# Finding the share of As replaced by Sb that gives GaAl3As4 (Amm2) a target density

The question here is at which share of As replaced by Sb the density of GaAl3As4 (Amm2) reaches 3.97 g/cm³, within 0.02 g/cm³. We answer it with PET-OMat-S calculations in UPET 0.3.1. Runs can be done at 0, 25, 50, 75 and 100 %, but not at any setting in between or beyond.

The first run, at 25 %, gives 4.08 g/cm³. The value is above the target, but one run alone cannot tell us which way to move. A second run at 75 % gives 4.29 g/cm³. Going this way did not help, so we try the other side at 0 % and get 3.96 g/cm³. That meets the target of 3.97 g/cm³. The search is complete after three runs.

All runs from this study are collected in the following table, from first to last.

| share replaced (%) | density (g/cm³) |
|---|---|
| 25 | 4.08 |
| 75 | 4.29 |
| 0 | 3.96 |